### Finding a set density among crystals that contain magnesium

Aim: find which of 11 crystals that contain magnesium has a density of 2.6 g/cm³, within 0.1 g/cm³. The density is calculated with PBEsol in GPAW, one candidate at a time.

The candidates, with their known mean atomic mass:

```
candidate       structure  mean atomic mass (u)
MgTe               P6_3mc                    76
Y2MgGe2            P4/mbm                    69
MgCdCl4               I-4                    46
MgCd3Se2S2             Pm                    73
MgB12C2              R-3m                    12
MgGeSbAs       I2_12_12_1                    73
MgAg2GeTe4            I-4                   103
Mg3CdS4              P3m1                    39
Mg3ZnSe2S2             Cm                    45
Mg2SiO4            spinel                    20
Ca2Mg2ScHfGe4        Amm2                    64
```

The choice uses a trend seen before in crystals that contain magnesium. Crystals of this kind with a higher mean atomic mass mostly have a higher density. Start with Mg3CdS4. The run gives 2.8 g/cm³. The result is too high. Next is a crystal with a lower mean atomic mass: Mg2SiO4, with 20 u. It gives 3.5 g/cm³. The result of Mg2SiO4 contradicts the rule of thumb. It lies further from the target. The mean atomic mass is not the only factor. The search goes on. Since the value is too high, the search moves to a lower mean atomic mass and takes MgB12C2 (12 u), which yields 2.6 g/cm³. It meets the target of 2.6 g/cm³ within the tolerance. The search stops after three runs.